**Selection of a crystal with a given transverse speed of sound from a set of crystals that contain arsenic**

Which of 12 crystals that contain arsenic has a transverse speed of sound of 3.78 km/s, to within 0.06 km/s, is determined by calculating one candidate after another with PET-OMat-S in UPET.

The following table lists the mean nearest-neighbour distance of the candidates as determined in earlier calculations.

| candidate | structure | mean nearest-neighbour distance (Å) |
|---|---|---|
| Si3As4 | P-43m | 2.426 |
| Ga3In3SbAsP4 | Pm | 2.489 |
| PbAs2O6 | P-31m | 1.952 |
| MgSnAsP | I2_12_12_1 | 2.581 |
| Ga3As2N | I-4m2 | 2.274 |
| Ga2In2Sb3As | Cm | 2.644 |
| AlGa3InSb4As | Cm | 2.637 |
| AlGa2As2N | Cm | 2.133 |
| GaIn3Sb2AsP | Pm | 2.600 |
| Al2AsP | P3m1 | 2.413 |
| Al2BAsN4 | Pm | 1.765 |
| AlIn5SbAs4P | Pm | 2.615 |

Earlier results for crystals that contain arsenic show that those with a larger mean nearest-neighbour distance mostly have a lower transverse speed of sound. This was used to guide the choice of candidates. The calculation for AlIn5SbAs4P, chosen as the first candidate, gives 2.23 km/s. A crystal with a smaller mean nearest-neighbour distance is required because the result lies below the target. Al2BAsN4, with a mean nearest-neighbour distance of 1.765 Å, is calculated next and gives 3.81 km/s. This crystal is thus the one sought, and no further candidates were calculated. In total, two runs were made.